We want the strain along [001] under uniaxial stress at which the transverse strain of Ba2TiSnO6 (Fm-3m) comes to 0.294 %, give or take 0.050 %, and we are finding it with MACE-MPA-0 in MACE. The available settings are -2, -1, +1 and +2 %, and nothing in between can be run.

Starting from +1 %, we get −0.249 %.

Our current value is too low, and a crystal that is stretched in one direction usually shrinks across it. That tells us which side to search, so the next setting was −2 %, giving 0.544 %.

A straight line through the last two runs reaches the target at about −1.1 %. The nearest setting we can use is −1 %, which gives 0.265 %.

That result falls inside the tolerance, which completes the search.

The runs above are summed up in the table that follows, in the order we ran them.

| strain (%) | transverse strain (%) |
|---|---|
| 1 | −0.249 |
| −2 | 0.544 |
| −1 | 0.265 |